The aim is to find the share of Ru replaced by Rh that brings the density of Ru (fcc) to 12.626 g/cm³, within 0.006 g/cm³. Each run is a PBEsol calculation in the unnamed code. For reference, the available settings are 0, 25, 50, 75 and 100 %, and no others.

The first run, at 75 %, gives 12.643 g/cm³.

Since the result is too high and the direction is not yet known, the next run is at 25 %. It yields 12.594 g/cm³.

A straight line through the last two runs reaches the target at about 58 %. The nearest available setting is 50 %, which gives 12.629 g/cm³.

This falls within the tolerance, so the search is complete.